At what pressure does the mean nearest-neighbour distance of LaLuMgO4 (I4mm) reach 2.037 Å, to within 0.002 Å? We answer this with calculations using PBEsol in VASP. The runs are restricted to 0, 3, 6, 9 and 12 GPa, and no other settings can be used.

A first run at 0 GPa yields 2.045 Å.

Our value is too high. It is known that pressure usually brings the atoms closer together, so the search continues with 6 GPa. This gives 2.029 Å.

A linear estimate from the last two runs puts the target at about 3.0 GPa. The nearest setting we can use is 3 GPa, giving 2.037 Å.

This is within the tolerance, so the search stops here.